Sought: the biaxial strain in the (10-10) plane at which GaBO3 (R-3c) has a minimum direct gap of 4.52 eV, within 0.04 eV. Calculated with r2SCAN in the unnamed code. No settings other than 0, +1, +2 and +3 % are available for runs.

The search starts at +2 %, with a result of 4.64 eV. Too high. With one run the direction is unknown, so a second run is made at +1 %: 4.84 eV. By a straight line through the last two runs, the target lies near +2.6 %. At +3 %, the nearest available setting, the result is 4.44 eV. No available setting gives 4.52 eV within the tolerance. It falls between the results for +2 % and +3 %, and the closer of these is +3 %, with 4.44 eV. Linear interpolation suggests about +2.6 %.